The aim is to find, among 14 crystals of space group P3m1, one with an effective electron mass of 0.04 mₑ (tolerance 0.01 mₑ). Each candidate is calculated in turn with PBE in ABINIT.

The table lists the minimum direct gap for each candidate, from previous calculations.

| candidate | minimum direct gap (eV) |
|---|---|
| YScInN3 | 2.05 |
| Na3Li3As2 | 0.65 |
| Si3GeC4 | 2.68 |
| BeCdSeS | 1.03 |
| Ga4As3P | 0.42 |
| B2PN | 0.94 |
| NaCuCl2 | 0.98 |
| Na3Li3Sb2 | 0.90 |
| Al3InN4 | 1.40 |
| AlGa2N3 | 2.17 |
| Na3Li3P2 | 1.08 |
| Al5GaP6 | 2.10 |
| Zn6Se5S | 1.23 |
| MgZnSe2 | 1.57 |

Among crystals of space group P3m1, a larger minimum direct gap has mostly gone with a larger effective electron mass in earlier results, so the search uses that. The calculated effective electron mass of B2PN, the first candidate, is 0.42 mₑ. Since the value is too high, a smaller minimum direct gap is needed. Ga4As3P, with 0.42 eV, gives 0.04 mₑ. That is close enough to 0.04 mₑ to be within the tolerance, so this crystal is the one sought.